## Screening crystals of space group C2/m by maximum zone-centre phonon frequency without LO shift

Goal: among 11 crystals of space group C2/m, one with a maximum zone-centre phonon frequency without LO shift of 661 cm⁻¹, within 20 cm⁻¹. Candidates run one by one with PET-OMAD-S in UPET. From earlier calculations, the candidates have the following bulk moduli.

```
candidate,bulk modulus (GPa)
VW2Si4Ge2,191.90
Mg5Cd,38.90
TiNbN2,276.97
TaNb5C2N4,294.18
SrCaCd4P4,55.82
Nb3CN2,287.57
Hf4TiN5,237.77
RbYAl8,56.08
Na2MgSnSe4,38.17
GaInS3,60.75
TiTaAl6,111.76
```

The choice is guided by earlier results for crystals of space group C2/m: where the bulk modulus is higher, the maximum zone-centre phonon frequency without LO shift is mostly higher.

1. Run 1 is TiTaAl6, with maximum zone-centre phonon frequency without LO shift at 341 cm⁻¹.
2. The value lies below the target, and a candidate with a higher bulk modulus is taken: TaNb5C2N4 (294.18 GPa), which gives 710 cm⁻¹.
3. By a straight line through the last two points, the target lies near 269.96 GPa in bulk modulus. TiNbN2 (276.97 GPa) is nearest and gives 629 cm⁻¹.
4. Linear estimate from the last two results: bulk modulus about 283.77 GPa. Closest remaining is Nb3CN2, at 287.57 GPa, giving 654 cm⁻¹.

It is within tolerance, so this is the crystal sought.